The pressure required for Mg2SiO4 (I4/mmm) to have a band gap of 7.47 eV, within a tolerance of 0.03 eV, is found through a series of GLLB-SC calculations in GPAW. All structures had been relaxed with PBE prior to the calculations reported here. Runs can be carried out at 0, 2.5, 5 and 10 GPa, and at no other setting.

The first run, at 0 GPa, gives 6.97 eV. The value from the first run, made at the end of the available range, is too low. The search accordingly moves to the settings that remain on one side, beginning with 5 GPa, which gives 7.24 eV. By a linear estimate through the last two points, the target lies at about 9.3 GPa. The next run therefore uses 10 GPa and gives 7.47 eV. This value lies within the tolerance of the target, so the search stops here.